# Volume per atom of crystals of space group R-3m: search for a target value

To identify a crystal with a volume per atom of 32.3 Å³ (tolerance 0.9 Å³) among 11 crystals of space group R-3m, candidates were calculated sequentially with MACE-MPA-0+D3(BJ) in MACE 0.3.16.

The mean atomic mass of each candidate is already known and is listed below.

```
candidate   mean atomic mass (u)
Mg4Zn3O7                      29
K2Sn2O3                       52
La2Se3                       103
Bi2Se2S                      122
NaCoO2                        28
NaYO2                         36
Ba2ZnB2O6                     42
Zn2AlGa3O8                    35
Cu3AgO2                       55
NaYS2                         44
CsICl2                        83
```

Among crystals of space group R-3m, a higher mean atomic mass has mostly been found together with a larger volume per atom in earlier results. This trend is used to select candidates.

First run: Ba2ZnB2O6, with a volume per atom of 12.9 Å³.

Too low. Moving to a higher mean atomic mass, the next run is La2Se3 (mean atomic mass 103 u), with a result of 32.5 Å³.

The result matches the target, which identifies this crystal as the one sought and ends the search.